The question is which pressure brings the density of Y2AlBN4 (Cm) to 4.539 g/cm³, within 0.020 g/cm³. Runs with MACE-MPA-0 in MACE 0.3.16 are used to find it. The search is restricted to 0, 2.5, 5, 7.5 and 10 GPa, since runs are possible at these settings alone.

The initial setting is 2.5 GPa. It gives 4.306 g/cm³. The last result was too low. The correction follows from the fact that pressure raises the density. The next run was made at 7.5 GPa. This gave 4.492 g/cm³. The target has not yet been reached in this direction. Continuing to 10 GPa gives 4.583 g/cm³. No available setting gives a result within the tolerance. The target of 4.539 g/cm³ is bracketed by the neighbouring settings 7.5 GPa and 10 GPa. Of these, 10 GPa comes closest, with 4.583 g/cm³. A straight line through the two results meets the target at roughly 8.8 GPa.

The runs described above are summarised below in chronological order.

```
pressure (GPa)  density (g/cm³)
2.5                       4.306
7.5                       4.492
10                        4.583
```